We sought the biaxial strain in the (001) plane at which the density of ZrCrN2 (P4/mmm) reaches 6.32 g/cm³, within 0.02 g/cm³. The density was calculated with PBE in VASP 6.6.1. Only 0, +0.75, +1.5 and +2.25 % are available as settings for the runs.

Starting at +0.75 %, we obtain 6.44 g/cm³. The current result is too high. Because stretching a crystal usually lowers its density, the search moved to +2.25 %, which gave 6.29 g/cm³. The target lies between the results at +0.75 % and +2.25 %. The next run is at +1.5 %, between the two. It gives 6.37 g/cm³. The target of 6.32 g/cm³ lies between the results for +1.5 % and +2.25 %. These settings are neighbours. Neither result is within the tolerance, so the search ends without a match. The closest result, 6.29 g/cm³, came from +2.25 %. Interpolating linearly between the two gives about +1.97 %.